Here the question is at what number of layers the band gap of WSe2 (R3m) comes to 1.63 eV within 0.03 eV, and it is answered by rev-vdW-DF2 calculations run in Quantum ESPRESSO 7.5. Runs are restricted to 1, 2, 3 and 5 layers.

Starting at 3 layers, the calculation yields 1.17 eV.

One value that is too low does not indicate how the setting should change, so 1 layer is tried next and gives 1.62 eV. This lies within the tolerance, so the search ends here.